Screening crystals that contain silicon by volume per atom

Goal: a volume per atom of 29.86 Å³, within 0.70 Å³, among 16 crystals that contain silicon. Candidates are calculated singly with PBE in VASP 6.6.1. The mean atomic mass of each candidate is already known and is listed below.

| candidate | mean atomic mass (u) |
|---|---|
| InSi2B3 (P-3m1) | 33.9 |
| ScSi4O (P6/mmm) | 28.9 |
| HfWSi3 (P-4m2) | 89.3 |
| SiC (I-4m2) | 20.0 |
| Zr3SiF2 (P6/mmm) | 56.6 |
| Zr3Al2Si2 (P1) | 54.8 |
| In2SiS5 (Cmcm) | 52.3 |
| WSiB4 (P4/mmm) | 42.5 |
| SiC4 (P4/mmm) | 15.2 |
| Si5Ge (P4/mmm) | 35.5 |
| ZrSi2 (P6/mmm) | 49.1 |
| Si5C3 (P-4m2) | 22.1 |
| Si4Sn15C (P1) | 95.3 |
| NiSi (P2_13) | 43.4 |
| Si7B (P4) | 25.9 |
| Si5Ge (Imm2) | 35.5 |

The choice of candidate rests on a trend from earlier results for crystals that contain silicon. Those with a higher mean atomic mass mostly show a larger volume per atom.

1. The calculation for HfWSi3, the first candidate, gives 19.63 Å³.
2. Below the target: the next choice is Si4Sn15C, with a higher mean atomic mass of 95.3 u, giving 30.35 Å³.

The match is within the tolerance, so the search over crystals is complete.